# Searching crystals that contain sodium for a target maximum zone-centre phonon frequency without LO shift

Which of these 13 crystals that contain sodium has a maximum zone-centre phonon frequency without LO shift of 519.0 cm⁻¹, within 20.0 cm⁻¹? We calculate the maximum zone-centre phonon frequency without LO shift one candidate at a time with PBEsol in VASP 6.6.1.

For each candidate, the bulk modulus is known from calculations done before. The values are:

```json
[
  {"candidate": "NaAg3I4", "structure": "P-43m", "bulk modulus (GPa)": 25.6},
  {"candidate": "NaLuS2", "structure": "R-3m", "bulk modulus (GPa)": 51.6},
  {"candidate": "NaZnP", "structure": "P4/nmm", "bulk modulus (GPa)": 49.4},
  {"candidate": "KNa2P", "structure": "Heusler", "bulk modulus (GPa)": 25.3},
  {"candidate": "Na2AlGaO4", "structure": "C2/m", "bulk modulus (GPa)": 133.6},
  {"candidate": "NaLiY2Se4", "structure": "C2/m", "bulk modulus (GPa)": 43.0},
  {"candidate": "KNaGeF6", "structure": "F-43m", "bulk modulus (GPa)": 35.6},
  {"candidate": "NaAuO", "structure": "Cmme", "bulk modulus (GPa)": 47.5},
  {"candidate": "NaLiCu2Se2", "structure": "P4mm", "bulk modulus (GPa)": 36.9},
  {"candidate": "CsNa2", "structure": "P6_3/mmc", "bulk modulus (GPa)": 4.7},
  {"candidate": "Na2Sb2TeSe3", "structure": "Pm", "bulk modulus (GPa)": 36.8},
  {"candidate": "NaInCd2Se4", "structure": "I-42m", "bulk modulus (GPa)": 40.6},
  {"candidate": "NaZnF3", "structure": "cubic perovskite", "bulk modulus (GPa)": 82.7}
]
```

Among crystals that contain sodium, a higher bulk modulus has mostly gone with a higher maximum zone-centre phonon frequency without LO shift in earlier results, so that is our guide here.

1. Starting with NaLuS2, we get a maximum zone-centre phonon frequency without LO shift of 283.4 cm⁻¹.
2. To bring the value up to the target, we chose a crystal with a higher bulk modulus, namely NaZnF3 at 82.7 GPa. The result is 476.7 cm⁻¹.
3. The result is below the target, so the next pick has a higher bulk modulus. That is Na2AlGaO4, with 133.6 GPa, and it gives 583.0 cm⁻¹.

We are stopping the search at this point. Based on what we have computed and on the rule we followed, the wanted bulk modulus lies somewhere between 82.7 GPa and 133.6 GPa. None of the candidates still untried sits in that interval. For the record, NaZnF3's value of 476.7 cm⁻¹ was the closest we got.